# Searching crystals of four elements for a target mean nearest-neighbour distance

The search covers 10 crystals of four elements, looking for a mean nearest-neighbour distance of 2.6372 Å with a tolerance of 0.0200 Å. Each candidate is calculated separately with PET-MAD-S 1.6 in UPET. The search can draw on the mean atomic mass, which is known for every candidate:

\begin{tabular}{lrr}
\hline
candidate & structure & mean atomic mass (u) \\
\hline
Al2GaAs2P & I-4m2 & 50.8 \\
GaInBAs3 & P3m1 & 70.0 \\
Li3AgB4C4 & P2/m & 18.3 \\
GaInTeSe & P3m1 & 97.8 \\
In2Ag2SeS3 & C2 & 77.6 \\
Li2In2SeS3 & C2 & 52.3 \\
MgZn2Te2Se & P3m1 & 81.5 \\
HfVSiN & R3m & 67.9 \\
Li4AgAuSb2 & P-4m2 & 72.0 \\
TaNb2VN4 & Pmm2 & 59.2 \\
\hline
\end{tabular}

Earlier results for crystals of four elements show that those with a higher mean atomic mass mostly have a larger mean nearest-neighbour distance, and this guides the choice of candidates.

Calculation starts with GaInBAs3, whose mean nearest-neighbour distance comes out at 2.3017 Å. The value is too low, which points to a higher mean atomic mass. The next candidate, GaInTeSe at 97.8 u, gives 2.6831 Å. The next candidate, In2Ag2SeS3, has a lower mean atomic mass of 77.6 u, chosen because the last result was too high. Its result is 2.5092 Å. The next candidate, MgZn2Te2Se, has a higher mean atomic mass of 81.5 u, chosen because the last result was too low. Its result is 2.6052 Å. The results so far, read with the rule that directed the search, narrow the mean atomic mass of the wanted crystal to the range from 81.5 u to 97.8 u. No candidate not yet computed falls within it, so the search ends here after four runs. The best approach to the target of 2.6372 Å was 2.6052 Å, obtained for MgZn2Te2Se.